The question is which of 11 crystals of space group C2/m that contain tin has a formation energy of -0.195 eV/atom, within 0.030 eV/atom. The formation energy is calculated with PBEsol in SIESTA 5.4.2, for one candidate at a time.

The mean atomic mass is already known for all candidates. It is given in the table below.

```json
[
  {"candidate": "Cu3AuSn4", "mean atomic mass (u)": 107.81},
  {"candidate": "TiPt2SnS8", "mean atomic mass (u)": 67.77},
  {"candidate": "Ge3SnSe4", "mean atomic mass (u)": 81.56},
  {"candidate": "AuPd3Sn4", "mean atomic mass (u)": 123.88},
  {"candidate": "TiMo2SnSe8", "mean atomic mass (u)": 82.52},
  {"candidate": "Sn4TeSe2S", "mean atomic mass (u)": 99.06},
  {"candidate": "Pt2WSnS8", "mean atomic mass (u)": 79.10},
  {"candidate": "Ti2MoSnS8", "mean atomic mass (u)": 47.24},
  {"candidate": "HfPt2SnS8", "mean atomic mass (u)": 78.65},
  {"candidate": "ZrPt2SnS8", "mean atomic mass (u)": 71.38},
  {"candidate": "Si3SnO8", "mean atomic mass (u)": 27.58}
]
```

For crystals of space group C2/m that contain tin, a higher mean atomic mass mostly goes with a higher formation energy. The search uses this as a guide. The search starts with Pt2WSnS8. It gives -0.504 eV/atom. This lies below the target. A crystal with a higher mean atomic mass is tried next: Sn4TeSe2S, at 99.06 u. The result is -0.468 eV/atom. The result is too low. The next candidate is Cu3AuSn4, with a higher mean atomic mass of 107.81 u. It gives -0.025 eV/atom. The wanted mean atomic mass lies between 99.06 u and 107.81 u, judging by the results and the rule that guided the search. No untried candidate falls in this range. The search therefore ends here, after three runs. The closest value was -0.025 eV/atom, for Cu3AuSn4.